## What biaxial strain in the (001) plane gives BaSrHf2O6 (P4/mmm) the strain normal to the plane we are after

The question is simple: for which biaxial strain in the (001) plane does the strain normal to the plane of BaSrHf2O6 (P4/mmm) come to -0.9 %, within a margin of 0.1 %? Calculations with PET-OMAD-S in UPET supply the answer. Only certain settings are open to the calculations here, namely -2, -1, +1 and +2 %.

The opening run is made at +1 % and returns -0.4 %. So far the value is too high. Since a crystal that is stretched in a plane usually gets thinner across it, the next setting to try is +2 %, which gives -0.9 %. With -0.9 % at +2 %, the target is met, after two runs in all.